The question is which biaxial strain in the (100) plane gives Ta2W2Se3S5 (Cm) a mean nearest-neighbour distance of 2.473 Å, within 0.001 Å. It was answered by calculations with PBE+D3(BJ) in GPAW. Calculations are available only at the following settings: 0, +1.5, +3 and +4.5 %.

Starting from 0 %, the first result is 2.454 Å. The value so far is too low. Since stretching a crystal usually moves its atoms apart, the next setting to try is +1.5 %, which gives 2.462 Å. From the last two runs, a linear estimate places the target at about +3.6 %. At +3 %, the closest available setting, the result is 2.472 Å. That is close enough to the target of 2.473 Å, and the search ends.